We want to find the strain along [0001] under uniaxial stress at which BN (wurtzite) has a minimum direct gap of 9.941 eV, give or take 0.020 eV. To find it, we run G0W0@LDA calculations in ABINIT. The structures used here come from an earlier relaxation with PBEsol. The available settings are limited to -1, 0, +1 and +2 %.

Our first try is at 0 %, which gives 10.370 eV. That is too high, and a single run doesn't tell us which way to go, so a second run is made at +1 %. It gives 10.338 eV. The last step went the right way but not far enough, so we go on to +2 %. It gives 9.933 eV. The result falls within the tolerance, so the search is finished after three runs.